We have been determining, by calculation with PBE+D3(BJ) in Quantum ESPRESSO 7.5, which pressure gives Ga2B2PN3 (Pmm2) a mean nearest-neighbour distance of 1.727 Å to within 0.001 Å. The calculations could only be carried out at 0, 2, 4, 6 and 8 GPa, so the answer has to be read from these settings.

A first run at 0 GPa yielded 1.747 Å. Since pressure usually brings the atoms closer together, and the value found so far was too high, the search shifted to 4 GPa, where the result was 1.736 Å. The last two runs, joined by a straight line, point to about 7.3 GPa. At 8 GPa, the nearest setting we could use, the calculation gave 1.727 Å. That is close enough to the target of 1.727 Å, and no further runs were needed.